Among 14 crystals that contain gallium, the goal is a density of states near the Fermi level of 0.52 states/eV per atom, within 0.02 states/eV per atom. Candidates are calculated individually with PBEsol using the unnamed plane-wave code. The mean nearest-neighbour distance values below come from earlier calculations, one for each candidate.

```
candidate    structure  mean nearest-neighbour distance (Å)
Ga2CuIr         P4/mmm                               2.5822
Ga3RuC4           Immm                               1.8101
NbGaN2            P3m1                               1.9818
AlGaSbN           Pmm2                               2.1333
Sc3Al3Ga2Pt      P-62m                               2.6531
ThGa              Cmcm                               2.8404
BaMgGa          P4/nmm                               3.0724
K2Al3Ga3           R3m                               2.8295
Ga3BSb3N            Cm                               2.1281
GaIn3P4           Cmmm                               2.6442
GaBiSbAs           R3m                               2.8697
Zr2Ga6C          Fm-3m                               2.3258
Ga2CO             R-3m                               2.1320
AlGaFe3           R-3m                               2.4744
```

Earlier results show that, for crystals that contain gallium, those with a larger mean nearest-neighbour distance mostly have a higher density of states near the Fermi level. The choice of candidates follows this.

First up is K2Al3Ga3, and its density of states near the Fermi level is 0.27 states/eV per atom.

The value is below the target. A crystal with a larger mean nearest-neighbour distance is needed, so I took BaMgGa (mean nearest-neighbour distance of 3.0724 Å), and it gives 0.77 states/eV per atom.

Fitting a straight line to the last two results suggests a mean nearest-neighbour distance of about 2.9509 Å. Among the remaining candidates, GaBiSbAs (2.8697 Å) is nearest, and it gives 0.54 states/eV per atom.

This crystal matches the target within tolerance, which ends the search.